Which of 10 crystals of space group P6_3/mmc has an elastic constant C33 of 232.67 GPa, within 5.00 GPa? The elastic constant C33 is calculated for one candidate at a time with EAM in LAMMPS.

Earlier calculations give the volume per atom for each candidate. They are listed below.

```
candidate  volume per atom (Å³)
Ag3Pt                    16.071
Au                       17.007
TiAg3                    17.373
Ni2Pd                    12.860
CoCu3                    11.754
MgAlAu2                  19.297
Mg                       22.732
Ni2Mo                    12.782
Pd                       14.774
Ag                       17.159
```

Earlier results for crystals of space group P6_3/mmc show that a larger volume per atom mostly goes with a lower elastic constant C33. This guides the choice among the candidates. The first calculation, for Ni2Mo, gives 252.29 GPa. That is too high. The next candidate has a larger volume per atom. It is Ni2Pd, at 12.860 Å³, and it gives 302.35 GPa. This is a step away from the target, contrary to the rule of thumb. The volume per atom of Ni2Pd did not predict it well. The search continues. Since the result exceeds the target, the next choice is Ag3Pt, whose volume per atom of 16.071 Å³ is larger. It yields 232.90 GPa. This crystal meets the target of 232.67 GPa. The search stops here.